## How the share of Mo replaced by Nb can be chosen to give MoS2 (P6_3/mmc) a required density

Here the aim is to adjust the share of Mo replaced by Nb until the density of MoS2 (P6_3/mmc) comes within 0.030 g/cm³ of 4.390 g/cm³. Each run is a calculation with r2SCAN+rVV10 in the unnamed code. It should be kept in mind that runs are possible at 0, 25, 50, 75 and 100 % and at no other settings.

At 50 %, the calculated value is 4.656 g/cm³. So far the result is too high. To find out which direction lowers it, we try 25 % and obtain 4.803 g/cm³. If we draw a straight line through the last two runs, it meets the target at roughly 95 %. We therefore take the nearest available setting, 100 %, and obtain 4.392 g/cm³. This lies within the tolerance, and we stop the search at this point.